At what pressure does the onset of strong absorption of Kr (fcc) come to 8.1 eV, within 0.1 eV? To answer this, we carried out HSE06+BSE calculations with VASP 6.6.1. All structures were taken from an earlier relaxation with HSE06+D3. The setting can take only the values 0, 2, 4 and 6 GPa, and no other values were available for the calculations.

We started at 4 GPa, which gives 7.8 eV.

Because the value is too low and one run gives no direction, we made a second run at 6 GPa. This yields 8.1 eV. The result falls within the tolerance, which completes the search after two runs.